Among 10 crystals of three elements, the one with a maximum zone-centre phonon frequency without LO shift of 845.0 cm⁻¹, within 30.0 cm⁻¹, was sought. The maximum zone-centre phonon frequency without LO shift was calculated for one candidate at a time with MACE-MPA-0 in MACE. The following table gives the volume per atom of the candidates, taken from earlier calculations.

| candidate | volume per atom (Å³) |
|---|---|
| Mg4As2Te (P4/mmm) | 25.3 |
| Fe3Co2Pt7 (P-4m2) | 14.3 |
| TbInAs (P-6m2) | 24.2 |
| TiCO4 (Cmmm) | 8.6 |
| CuAg3Au8 (C222) | 20.3 |
| MgIr2O4 (spinel) | 11.7 |
| Si2PbN4 (Pm) | 12.3 |
| MgCu6O7 (C2/m) | 9.6 |
| ZrTa2B3 (P-3m1) | 12.9 |
| NiCuIr (P3m1) | 12.7 |

For crystals of three elements, earlier results indicate that the maximum zone-centre phonon frequency without LO shift is mostly lower where the volume per atom is larger. This was taken into account when the candidates were chosen. For MgCu6O7, the first candidate, the calculation gave 417.2 cm⁻¹. Too low a result led to the choice of a crystal with a smaller volume per atom, namely TiCO4 (8.6 Å³), which yielded 823.3 cm⁻¹. This crystal is thus the one that was looked for, and no further candidates were calculated.